Among 12 crystals that contain arsenic, one with a band gap of 0.727 eV, within 0.080 eV, is sought. Calculations use HSE06 in VASP, one candidate per run. All structures had been relaxed with PBE before these calculations. Known mean atomic mass for all candidates is listed below.

| candidate | structure | mean atomic mass (u) |
|---|---|---|
| Ga2InSb2As | I-4m2 | 95.5 |
| ScPb2AsO6 | Fm-3m | 63.0 |
| Sb3As5 | R3m | 92.5 |
| Al4Sb3As | P3m1 | 68.5 |
| Al2GaInAsP3 | Ima2 | 50.8 |
| TaAs | NiAs type | 127.9 |
| AlInSbAs | Pm | 84.6 |
| In2SbAs | P3m1 | 106.6 |
| In4SbAsP2 | P-42m | 89.7 |
| Al2Ga2AsP3 | Amm2 | 45.2 |
| Zn2HgAsP | P4mm | 87.4 |
| Sr2TlAsI2 | P-6m2 | 118.1 |

Earlier results for crystals that contain arsenic mostly pair a higher mean atomic mass with a smaller band gap. The next candidate is chosen on that basis.

1. Candidate one, TaAs, yields 0.000 eV.
2. The value is too low. Sr2TlAsI2, whose mean atomic mass is lower at 118.1 u, gives 0.709 eV.

This is close enough to 0.727 eV. The crystal sought has been found after two runs.